Target volume per atom for BaSr2Ru3O9 (P4/mmm): search over biaxial strain in the (100) plane

At which biaxial strain in the (100) plane does the volume per atom of BaSr2Ru3O9 (P4/mmm) come to 12.32 Å³, within 0.02 Å³? Calculations with PBEsol in VASP are used to answer this. Calculations are available only at the following settings: -1, -0.5, 0, +0.5 and +1 %.

Run 1 is made at 0 % and gives 12.18 Å³.

It is known that stretching a crystal usually gives it more volume. As the value was too low, the search moved to +0.5 %, and the result was 12.27 Å³.

From a straight line through the two latest runs, the target lies at about +0.78 %. The nearest setting available is +1 %. It gives 12.35 Å³.

The search ends without a match. The settings +0.5 % and +1 % are adjacent, and their results bracket the target of 12.32 Å³, yet both fall outside the tolerance. The closest result, 12.35 Å³, belongs to +1 %. A straight line between the two results meets the target at approximately +0.81 %.